Finding the biaxial strain in the (001) plane at which Mn3In2Re3C2 (P-4m2) reaches a target volume per atom

At which biaxial strain in the (001) plane does the volume per atom of Mn3In2Re3C2 (P-4m2) reach 12.87 Å³, within 0.06 Å³? Calculations with PBEsol in VASP are used to find it. Calculations are limited to -4.5, -3, -1.5 and 0 %.

At 0 %, the result is 13.04 Å³. Because stretching a crystal usually gives it more volume, a value that is too high calls for a move toward -3 %. That run gives 12.51 Å³. The last two results, joined by a straight line, reach the target at about -1.0 %. At -1.5 %, the nearest available setting, the result is 12.76 Å³. No setting meets the tolerance. -1.5 % and 0 % are neighbours and bracket the target of 12.87 Å³, but neither result is close enough. The closest is -1.5 %, with 12.76 Å³. Linear interpolation between the two reaches 12.87 Å³ at about -0.9 %.